Which of 13 crystals that contain tin has an effective electron mass of 0.12 mₑ, within 0.02 mₑ? The effective electron mass is calculated with PBEsol in GPAW 26.7.0, one candidate at a time. Each candidate has a minimum direct gap from earlier calculations. These are listed below.

```
candidate,minimum direct gap (eV)
SiSnS4 (C2),1.603
TiSnPb2O6 (I4/m),2.261
HfCd2Cu4SnS8 (Amm2),0.387
Si5Ge2SnC4 (R3),0.617
RbKSn2O3 (R-3m),0.894
SnC3O8 (C2),2.963
Na2CdSnS4 (I-42m),2.035
GeSnO4 (Pmn2_1),0.974
GeSn2N4 (P2_1/m),0.551
Cs4SnPbCl12 (P4/mmm),1.632
Ge3SnO8 (Cmmm),1.133
RbLaSn2O6 (I-42m),1.578
Ca2HfSnO6 (P4/mmm),3.224
```

Among crystals that contain tin, a larger minimum direct gap has mostly gone with a larger effective electron mass in earlier results. The search uses this as a guide.

1. The first candidate is Ca2HfSnO6. Its effective electron mass comes out as 0.32 mₑ.
2. The result exceeds the target. Next comes TiSnPb2O6, whose minimum direct gap is smaller at 2.261 eV. Result: 0.33 mₑ.
3. The result for TiSnPb2O6 moved away from the target, against the rule of thumb. The minimum direct gap alone does not decide the outcome. The search continues. Since the value is above the target, the search moves to a smaller minimum direct gap. Ge3SnO8, at 1.133 eV, yields 0.20 mₑ.
4. The last two results define a straight line that reaches the target at a minimum direct gap of about 0.439 eV. The next candidate, HfCd2Cu4SnS8 (0.387 eV), gives 0.13 mₑ.

This matches 0.12 mₑ within the tolerance. The search ends here.